The formation energy of crystals that contain titanium and the search for a target value

The aim is to find which of 9 crystals that contain titanium has a formation energy of −2.99 eV/atom, within 0.10 eV/atom. The formation energy is calculated for one candidate at a time with PBEsol in VASP. The table below lists the mean nearest-neighbour distance of every candidate, taken from earlier calculations.

```json
[
  {"candidate": "Ba2SrTi3O9", "structure": "Amm2", "mean nearest-neighbour distance (Å)": 2.070},
  {"candidate": "Ti2In", "structure": "I4/mmm", "mean nearest-neighbour distance (Å)": 2.852},
  {"candidate": "Ti2CoPtSi2", "structure": "P2_1/m", "mean nearest-neighbour distance (Å)": 2.385},
  {"candidate": "HfTiWN3", "structure": "Imm2", "mean nearest-neighbour distance (Å)": 2.133},
  {"candidate": "Ti2MnAl2FePt2", "structure": "P-4m2", "mean nearest-neighbour distance (Å)": 2.591},
  {"candidate": "TiTa2C3", "structure": "C2/m", "mean nearest-neighbour distance (Å)": 2.178},
  {"candidate": "Ti4Ta4CN7", "structure": "Amm2", "mean nearest-neighbour distance (Å)": 2.118},
  {"candidate": "TiCu2AgMo", "structure": "I4mm", "mean nearest-neighbour distance (Å)": 2.672},
  {"candidate": "TiInO3", "structure": "R3c", "mean nearest-neighbour distance (Å)": 1.999}
]
```

The choice was guided by earlier results for crystals that contain titanium, among which those with a larger mean nearest-neighbour distance mostly also have a higher formation energy.

1. The first candidate is HfTiWN3, and its formation energy comes out as −1.35 eV/atom.
2. Because this is too high, we move to a smaller mean nearest-neighbour distance and calculate Ba2SrTi3O9, whose mean nearest-neighbour distance is 2.070 Å. This gives −3.27 eV/atom.
3. A straight line through the last two results suggests a mean nearest-neighbour distance near 2.079 Å. Of those remaining, Ti4Ta4CN7 (2.118 Å) is closest, and it gives −1.46 eV/atom.

The search ends here without a match. After three runs, the results and the search rule place the mean nearest-neighbour distance of the wanted crystal between 2.070 Å and 2.118 Å, but no remaining candidate falls in that interval. Ba2SrTi3O9 came closest at −3.27 eV/atom.